Searching crystals of three elements for a wanted minimum direct gap

The aim is to find, among 11 crystals of three elements, one with a minimum direct gap of 1.443 eV, within 0.100 eV. We calculate the minimum direct gap for one candidate at a time with r2SCAN in GPAW. The crystal structures were relaxed with PBEsol before these calculations. The candidates and their known values of mean atomic mass are listed below.

| candidate | structure | mean atomic mass (u) |
|---|---|---|
| Pb6SeS5 | P-6m2 | 124 |
| GeSnO4 | Cmmm | 43 |
| Al3GaSb4 | I-42m | 80 |
| Al3InO6 | Cm | 29 |
| Y2InN3 | P-3m1 | 56 |
| Li4NCl | R-3m | 13 |
| Li2SiO3 | Cmc2_1 | 15 |
| Ta2ZnO6 | P4_2/mnm | 58 |
| RbInBr4 | P2_1/c | 87 |
| Ga2InSb3 | I-4m2 | 103 |
| Mg2BiCl | R3m | 73 |

Since earlier results for crystals of three elements show a higher mean atomic mass mostly going with a smaller minimum direct gap, the search follows that pattern when choosing candidates.

1. A first calculation for Ga2InSb3 gives a minimum direct gap of 0.238 eV.
2. Since that is too low, we pick Al3GaSb4, whose mean atomic mass is lower at 80 u. Its result is 1.381 eV.

That fits, so the search stops with this crystal.